# Which biaxial strain in the (10-10) plane gives the wanted density for SrGaSiH (P3m1)

I looked for the biaxial strain in the (10-10) plane at which SrGaSiH (P3m1) has a density of 4.292 g/cm³, within 0.020 g/cm³. The runs used PBEsol+D3 in SIESTA. Keep in mind that the settings are limited to -2.4, -1.2, 0, +1.2 and +2.4 %.

I began with a run at 0 %. It came out at 4.331 g/cm³. The value is too high. From physics, stretching a crystal usually lowers its density. So the next run uses +2.4 %. The result is 4.172 g/cm³. The target lies between the results at 0 % and +2.4 %. So I tried +1.2 %, which lies between them. It gave 4.250 g/cm³. No setting hits the target. 0 % and +1.2 % sit next to each other, and 4.292 g/cm³ falls between their results. Neither is close enough. The best is 0 % at 4.331 g/cm³. Linear interpolation puts the target at about +0.6 %.